We search 11 crystals that contain indium for a band gap of 1.428 eV, within 0.070 eV, using HSE03 calculations in VASP, one candidate after another. The crystal structures were relaxed beforehand with LDA, a different method from the one used for these values.

Known in advance is the mean atomic mass of each candidate, as listed here:

```
candidate     structure  mean atomic mass (u)
InAlN2             P3m1                 42.45
AlGaIn2As4         Pmm2                 78.25
InBN2              P3m1                 38.41
In3AsPN            P3m1                 77.39
GaInBiAs           P3m1                117.11
Sc8AlInN10         P2/m                 32.08
Sc4InN5            R-3m                 36.47
AlGaIn2SbAs3       Pmm2                 84.11
In2AsP             P3m1                 83.88
GaInN2             P3m1                 53.14
AlGaIn2Sb4         Pmm2                101.67
```

To pick the next candidate, we use a trend seen in earlier results for crystals that contain indium: a higher mean atomic mass mostly comes with a smaller band gap.

As a first candidate, InAlN2 gives 1.966 eV. Too high. A higher mean atomic mass is needed, so In3AsPN (77.39 u) is next, giving 0.000 eV. Taking a straight line through the last two points, the target falls at a mean atomic mass of about 52.01 u. Nearest among the rest is GaInN2 at 53.14 u, giving 1.339 eV. No untried candidate has a mean atomic mass between 42.45 u and 53.14 u, which is where the results so far and the search rule place the wanted crystal. With that, the search is over after three runs. The nearest value came from GaInN2: 1.339 eV.